# Searching among crystals of two elements for a crystal with a chosen minimum direct gap

Using VASP with B1WC, the workflow calculates the minimum direct gap of 13 crystals of two elements one by one until it finds a value of 1.411 eV, within 0.200 eV. The structures used here were relaxed beforehand with r2SCAN, a separate method from the one used for the properties.

Already known for every candidate, the mean atomic mass is given in the following table.

```
candidate,mean atomic mass (u)
MgTe (wurtzite),76
SiSe2 (C222_1),62
MgO (rock salt),20
MgTe (NiAs type),76
SiO2 (C222_1),20
BP (R-3m),21
MgTe (rock salt),76
CdSe (wurtzite),96
SnS (Pnma),75
Si9Ge (I-4),33
MgTe (zinc blende),76
Si9Sn (I-4),37
SiO2 (rutile),20
```

For crystals of two elements, a higher mean atomic mass has mostly been found together with a smaller minimum direct gap in earlier results. The search uses this to decide which candidate to calculate next.

For MgO, the first crystal calculated, the minimum direct gap is 6.273 eV. With the last result too high, CdSe is chosen next for its higher mean atomic mass of 96 u. Its calculation gives 1.455 eV. This crystal satisfies the target within the tolerance, which ends the search after two runs.